Tuning the maximum zone-centre phonon frequency without LO shift of GaSBr (single layer) by biaxial strain in its plane

Target: a maximum zone-centre phonon frequency without LO shift of 362.6 cm⁻¹ for GaSBr (single layer), to within 1.0 cm⁻¹. Variable: biaxial strain in its plane. Calculations: PBEsol, GPAW 26.7.0. Calculations are available only at -0.5, 0, +0.5 and +1 %.

The first run, at 0 %, gives 353.8 cm⁻¹.

The result lies below the target. To find out which way the value moves, a run at -0.5 % is made, giving 362.2 cm⁻¹. The deviation from the target 362.6 cm⁻¹ is within the tolerance, so the search stops here.